Tuning the strain normal to the plane of Ge (P6_3/mmc) by biaxial strain in the (0001) plane

For Ge (P6_3/mmc), the strain normal to the plane should reach 0.9 %, give or take 0.1 %. The setting varied is the biaxial strain in the (0001) plane, and each run uses PBEsol in GPAW. Runs are available only at the following settings: -2.4, -1.2, +1.2 and +2.4 %.

A first run at +2.4 % yields −0.7 %.

At this point the value is too low. We know that a crystal that is stretched in a plane usually gets thinner across it. Following that, the next choice is +1.2 %, and the result is −0.4 %.

Going the same way a bit further, the run at −1.2 % gives 0.4 %.

A linear estimate based on the last two runs suggests −2.7 %. Since −2.4 % is the nearest setting available, that is where the next run goes. It gives 0.9 %.

That is within the tolerance of the target, so the search ends after four runs in total.